**Screening crystals that contain sulfur for a target effective electron mass**

The target was an effective electron mass of 0.115 mₑ, within 0.010 mₑ. The candidates were 9 crystals that contain sulfur. I calculated one at a time, with PBEsol in VASP.

These are the minimum direct gaps from earlier calculations, one per candidate.

| candidate | minimum direct gap (eV) |
|---|---|
| GePbSeS (Pmc2_1) | 0.91 |
| Cd4HgS5 (P6_3mc) | 0.57 |
| GePbTeS (R3m) | 0.41 |
| Li6HS2I (C2) | 3.63 |
| ZnCu2GeS4 (I-4) | 0.65 |
| MgZn2S3 (Imm2) | 2.43 |
| Cs4Au6S5 (P31m) | 2.27 |
| BeCd3Se2S2 (Cmm2) | 1.29 |
| MgCd3Se2S2 (Amm2) | 1.08 |

For crystals that contain sulfur, earlier results show a clear trend. A larger minimum direct gap usually means a larger effective electron mass. So I picked candidates with that in mind.

The first candidate was Li6HS2I. Its effective electron mass came out at 0.456 mₑ.

That is too high, so I picked a crystal with a smaller minimum direct gap: BeCd3Se2S2, at 1.29 eV. It gave 0.138 mₑ.

A straight line through the last two results puts the target at a minimum direct gap of about 1.12 eV. Of those left, MgCd3Se2S2 comes nearest, at 1.08 eV. It gave 0.117 mₑ.

That matches 0.115 mₑ within the tolerance. This is the one. It took three runs.